# The ionisation energy of GaAs (wurtzite) as a function of thickness of a film with (11-20) faces: search for the target value

The thickness of a film with (11-20) faces at which the ionisation energy of GaAs (wurtzite) reaches 5.683 eV within 0.020 eV is sought. It is determined by HSE06@PBE calculations with GPAW. Relaxation of the crystal structures had been carried out with PBE in advance. Runs are restricted to 4.1, 6.1, 8.1 and 10.1 Å, and no other settings can be used.

Starting at 8.1 Å, the result is 5.530 eV. This is too low, and the direction is not yet known, so a second run is made at 4.1 Å. It gives 5.894 eV. As the target is bracketed by 4.1 Å and 8.1 Å, the intermediate setting 6.1 Å is taken. It gives 5.690 eV. The target of 5.683 eV is thus met within the tolerance, and the search is concluded after three runs.

The table below gives every run described above, in the sequence in which the runs were carried out.

| thickness (Å) | ionisation energy (eV) |
|---|---|
| 8.1 | 5.530 |
| 4.1 | 5.894 |
| 6.1 | 5.690 |